The task is to find the strain along [1-100] under uniaxial stress at which SiC (P6_3mc) has a transverse strain of -0.094 %, within 0.030 %. The calculations use PET-MAD-S 1.6+D3(BJ) in UPET. The available settings are limited to -1.6, -0.8, +0.8 and +1.6 %.

The first run, at -0.8 %, gives 0.138 %. So far the value is too high. It is known that a crystal that is stretched in one direction usually shrinks across it. This points to +1.6 % as the next setting. The result is -0.231 %.

The linear estimate from the last two runs is about +0.71 %. The next run uses the nearest available setting, +0.8 %, and gives -0.113 %. This is within the tolerance. The search ends.